### Biaxial strain in the (0001) plane needed to reach a target volume per atom for Mn5Si3 (P6_3/mcm)

Sought here is the biaxial strain in the (0001) plane that gives Mn5Si3 (P6_3/mcm) a volume per atom of 10.643 Å³ within 0.040 Å³. The values come from PBEsol in VASP 6.6.1. Sampling is restricted to -3, -1.5, 0, +1.5 and +3 %, with nothing in between.

Starting at +3 % yields 11.346 Å³. It is known that stretching a crystal usually gives it more volume. With the current value too high, that points to 0 %, and the run there gives 10.877 Å³. Drawing a straight line through the last two points puts the target near -1.5 %, so -1.5 % comes next and gives 10.667 Å³. This falls within the tolerance, so the search for 10.643 Å³ ends with three runs.